# Screening films that contain sulfur for a specified electron affinity

The target is an electron affinity of 2.41 eV, within 0.10 eV, among 12 films that contain sulfur. Calculations with HSE06@PBE in GPAW were done for one candidate at a time. Prior to the calculations reported here, each structure was relaxed with PBEsol.

For each of the candidates, the band gap is known from previous calculations. These values are given below.

| candidate | crystal structure | film | band gap (eV) |
|---|---|---|---|
| ZrSnS4(110) | Imma | 7.7 Å | 1.9 |
| RbInS2(110) | I-42d | 7.8 Å | 3.1 |
| Sn2SeS(11-20) | R-3m | 8.3 Å | 1.2 |
| Cs2HfS3(010) | P2_1/m | 7.7 Å | 3.6 |
| LiAlS2(11-20) | P3m1 | 11.3 Å | 3.5 |
| PbS(110) | rock salt | 16.7 Å | 1.4 |
| Li2S(111) | antifluorite | 13.1 Å | 4.4 |
| SrS(110) | – | 8 Å, Sr at the surface | 3.2 |
| BaSeS3(001) | P2_1/m | 13.6 Å | 2.0 |
| HgS(110) | – | 10 Å, S at the surface | 1.3 |
| Ge4TeSeS2(010) | Cm | 9.9 Å | 1.1 |
| Cd3Se2S(010) | Imm2 | 12.7 Å | 2.1 |

Among films that contain sulfur, previous results show that the electron affinity is mostly smaller where the band gap is larger, so the choice was guided by the band gap. The calculation for Ge4TeSeS2(010), the first candidate, gives 3.87 eV. Since the result is too high, I moved to Cd3Se2S(010), whose band gap is larger at 2.1 eV, and this gives 4.30 eV. This is further from the target than before, despite the band gap of Cd3Se2S(010), so the band gap alone cannot guide the search. I carried on nonetheless. Since the result is too high, I moved to Cs2HfS3(010), whose band gap is larger at 3.6 eV, and this gives 1.36 eV. Based on a straight line through the last two results, the band gap needed is about 3.1 eV. The closest remaining candidate is RbInS2(110) (3.1 eV), giving 2.47 eV. This is within the tolerance, so this crystal is the one that was being looked for.